Task: find the share of Ga replaced by In at which GaAs (zinc blende) has a longitudinal speed of sound of 4.619 km/s, give or take 0.040 km/s. Each run uses MACE-MPA-0 in MACE. Only a fixed set of settings is allowed: 0, 25, 50, 75 and 100 %.

A first calculation at 100 % gives 3.881 km/s. The first setting was the outermost one available. Its value was too low. So the remaining choices all lie on one side. We try 75 % next and obtain 4.017 km/s. Closer, but not there yet. Going further, to 50 %, gives 4.131 km/s.

That step went the right way but not far enough. We go further, to 0 %. This gives 4.628 km/s. The target is met, so the search finishes. To hit 4.619 km/s exactly, one would need about 0.9 %, by interpolation between the runs.